Among 11 films that contain platinum, we seek one whose maximum atomic spin moment is 2.99 μB within 0.10 μB, calculating candidates one by one with PBEsol in VASP 6.6.1. Earlier calculations provide the density of states near the Fermi level of all candidates, as summarized below.

```
candidate              crystal structure                     film  DOS within 0.2 eV of the Fermi level (states/eV per atom)
Ni6Pt(100)                          C2/m                    5.0 Å                                                      1.766
CoNiPt(11-20)                       P3m1                    6.6 Å                                                      1.216
NiPdPt(0001)                           –  13 Å, Pd at the surface                                                      1.603
CrPtSbP(10-10)                         –    7 Å, P at the surface                                                      0.569
FePt(11-20)                         R-3m                    4.0 Å                                                      1.254
Fe2CoPt(110)                        Pmmm                    6.3 Å                                                      0.832
GdScPt6(111)                           –   9 Å, Sc at the surface                                                      0.971
Ni4PdPt2(11-20)                      R3m                    4.0 Å                                                      1.781
Al13Co6Ni3Pt2Ir6(110)                  –   8 Å, Pt at the surface                                                      0.658
MnAlPt(11-20)                   P6_3/mmc                    8.6 Å                                                      0.723
Ni3Cu2Pt(11-20)                        –   7 Å, Pt at the surface                                                      1.304
```

For films that contain platinum, earlier results link a higher density of states near the Fermi level with a smaller maximum atomic spin moment in most cases, which indicates where to look next.

The first candidate is Ni3Cu2Pt(11-20), with a maximum atomic spin moment of 0.72 μB. Since the result falls short of the target, the next choice is MnAlPt(11-20), whose density of states near the Fermi level of 0.723 states/eV per atom is lower. It yields 3.54 μB. A straight line through the last two results puts the target at a density of states near the Fermi level of about 0.836 states/eV per atom. Of the remaining candidates, Fe2CoPt(110) comes nearest with 0.832 states/eV per atom and gives 2.93 μB. This crystal is the one sought, which ends the search after three runs.